The task is to identify which of 11 point defects in crystals that contain titanium has a substitution energy of 6.3 eV, within 0.2 eV. The substitution energy is calculated for one candidate at a time with r2SCAN+D3(BJ) in the unnamed code.

The table below lists the distance to the site's neighbours of each candidate, as known from earlier calculations.

```
candidate   crystal structure                      defect  mean distance to neighbours (Å)
SrTiO3                 I4/mcm   S-doped, cell of 40 atoms                           2.2856
TiS3                   P2_1/m   N-doped, cell of 32 atoms                           2.3318
TiPBr                    P3m1  Si-doped, cell of 27 atoms                           2.5280
ZrTiSe4                  P2/m  As-doped, cell of 24 atoms                           2.6033
Zr3TiTe7Se               P3m1   P-doped, cell of 36 atoms                           2.5352
SrCaTi2O6               I-42m  Ba-doped, cell of 40 atoms                           2.7840
TiS                   WC type   P-doped, cell of 54 atoms                           2.4592
TiSnSeS3                 P3m1  Zr-doped, cell of 36 atoms                           2.6115
Ti4Bi2O11                C2/m  Se-doped, cell of 34 atoms                           2.4860
TiS2                CdI2 type  Nb-doped, cell of 27 atoms                           2.4496
TiAl2O5                  Cmcm  Zn-doped, cell of 48 atoms                           2.0221
```

The selection relies on a trend seen in earlier results for point defects in crystals that contain titanium: those with a larger distance to the site's neighbours mostly have a lower substitution energy.

1. The first candidate is S-doped SrTiO3, whose substitution energy comes out as 4.4 eV.
2. The result lies below the target, so Zn-doped TiAl2O5 is taken next because of its smaller distance to the site's neighbours of 2.0221 Å. It gives 6.4 eV.

This is the crystal in question, and no further candidates are examined.